A target band gap on the k-point mesh among crystals of space group I-4

Using VASP at the r2SCAN level, we looked for a crystal among 12 crystals of space group I-4 whose band gap on the k-point mesh is 0.94 eV, within 0.10 eV, one calculation at a time. The geometries used here come from an earlier relaxation with PBE+U. Zero stands for any gap under 0.1 eV. For all candidates the mean atomic mass is already available:

| candidate | mean atomic mass (u) |
|---|---|
| Cr2AgReO8 | 43.8 |
| Sr8VPt3O16 | 56.9 |
| K2BaV4O12 | 32.2 |
| Mn4Al6WO16 | 30.4 |
| CaLi2VF8 | 21.4 |
| Li2HfCoF8 | 33.6 |
| ZrMnCu2F8 | 35.4 |
| RbCr4F13 | 30.0 |
| RbMn4F13 | 30.7 |
| CaVCu2F8 | 30.8 |
| HfMnCu2F8 | 42.7 |
| Li2HfFeF8 | 33.3 |

Earlier results for crystals of space group I-4 suggest that the band gap on the k-point mesh is mostly smaller where the mean atomic mass is higher, and the search uses this as a guide. Starting with Sr8VPt3O16, we obtain 0.20 eV. Too low. A lower mean atomic mass should help, so Cr2AgReO8 (43.8 u) comes next, giving 0.14 eV. Cr2AgReO8 does not follow the rule of thumb: its result lies further from the target, so the mean atomic mass alone is not enough. We continued. Since the value falls short, we chose ZrMnCu2F8, with a lower mean atomic mass of 35.4 u, and obtained 0.92 eV. That identifies the crystal sought, and no further candidates are needed.